Matching a target Debye temperature within a set of crystals of four elements

We want to find, among 13 crystals of four elements, one with a Debye temperature of 682.4 K (within 20.0 K). Each candidate is calculated in turn using rigid-ion Morse in LAMMPS. The volume per atom values below come from earlier calculations, one for each candidate.

```
candidate            volume per atom (Å³)
MgSc2GeO6 (P2_1/c)                  10.43
Cr3FeCo2O8 (R-3m)                   10.47
Zr2TiSiO8 (I-4)                     10.47
Sr3ZrTi2O9 (P4/mmm)                 12.94
ZrSi2SnO8 (Cm)                      24.22
CaMgFe4O8 (R3m)                     10.96
BaZrAl2O6 (P2_1/c)                  13.27
Ba3SrSn4O12 (Im-3m)                 13.90
Ba2ZrTiO6 (Fm-3m)                   13.71
Mg2Zr3TiO10 (Cm)                    13.29
Ba3SrSn2O8 (Amm2)                   16.05
TiSiGe2O8 (Pmmn)                     9.39
Ba3Sr2CaO6 (P-62m)                  18.24
```

Earlier results for crystals of four elements suggest that a larger volume per atom usually goes with a lower Debye temperature, and we use that to guide the choice.

First up is ZrSi2SnO8, and its Debye temperature is 298.3 K. That falls short, so the next candidate is Ba3SrSn4O12, with a smaller volume per atom of 13.90 Å³. Its result is 498.2 K. The value is below the target. A crystal with a smaller volume per atom is needed, so I took TiSiGe2O8 (volume per atom of 9.39 Å³), and it gives 843.9 K. A straight line through the last two results puts the target at a volume per atom of about 11.50 Å³. Of the remaining candidates, CaMgFe4O8 is closest, at 10.96 Å³, and it gives 549.5 K. Drawing a straight line through the last two points, the target corresponds to a volume per atom near 10.25 Å³. The nearest remaining crystal is MgSc2GeO6 (10.43 Å³), which gives 682.7 K. With this result the crystal counts as a match for 682.4 K, and no further candidates need to be checked.